We search 10 films that contain arsenic for one with a surface energy of 0.899 J/m² to within 0.020 J/m², computing each candidate in turn with SevenNet-0+D3(BJ) in SevenNet. The table lists the mean nearest-neighbour distance for every candidate, taken from previous calculations.

| candidate | crystal structure | film | mean nearest-neighbour distance (Å) |
|---|---|---|---|
| GaInAsP(11-20) | P3m1 | 6.1 Å | 2.43 |
| AlIn2SbAs2(010) | Imm2 | 6.5 Å | 2.59 |
| Mg2As2O7(110) | C2/m | 10.2 Å | 1.77 |
| B2SbAs(11-20) | P3m1 | 3.6 Å | 2.06 |
| Al2GaAsP2(010) | Imm2 | 7.8 Å | 2.35 |
| Al5As2P3(11-20) | R3m | 4.0 Å | 2.34 |
| AlGa3Sb2As2(11-20) | P3m1 | 8.4 Å | 2.50 |
| BAsO4(100) | I-4 | 4.6 Å | 1.51 |
| Ga5As3P2(11-20) | R3m | 7.9 Å | 2.38 |
| AlAs(10-10) | wurtzite | 13.9 Å | 2.43 |

Among films that contain arsenic, previous calculations indicate that those with a larger mean nearest-neighbour distance tend to have a lower surface energy. The search uses this trend. For BAsO4(100), the first candidate, the surface energy comes out as 1.516 J/m². This is too high, so a crystal with a larger mean nearest-neighbour distance follows: Al5As2P3(11-20), with 2.34 Å. It gives 0.816 J/m². Since the value lies below the target, we choose B2SbAs(11-20), a crystal with a smaller mean nearest-neighbour distance (2.06 Å). It returns 1.166 J/m². Within the candidate set, the search yields no hit. The expected mean nearest-neighbour distance of the wanted crystal, inferred from the results and the guiding rule, lies between 2.06 Å and 2.34 Å. No untried candidate falls in this range. The closest computed value is 0.816 J/m², for Al5As2P3(11-20).